Calculations with WC in SIESTA are used to identify the strain along [110] under uniaxial stress that brings the density of Ba2ZnWO6 (Fm-3m) to 7.702 g/cm³, within 0.009 g/cm³. The set of permitted settings comprises -2.4, -1.2, 0, +1.2 and +2.4 % and nothing beyond these.

At +1.2 %, the first run produces a value of 7.685 g/cm³. The result so far is too low. The relation that stretching a crystal usually lowers its density determines the side on which the search continues, and the calculation at -1.2 % yields 7.764 g/cm³. The results at -1.2 % and +1.2 % fall on either side of the target, so the search continues at 0 %, which lies between them. The value obtained is 7.730 g/cm³. The search ends without a setting that meets the tolerance. The target of 7.702 g/cm³ falls between the values obtained for 0 % and +1.2 %, two neighbouring settings, and the nearer result is that of +1.2 %, namely 7.685 g/cm³. Interpolating linearly between them gives an estimate of about +0.7 %.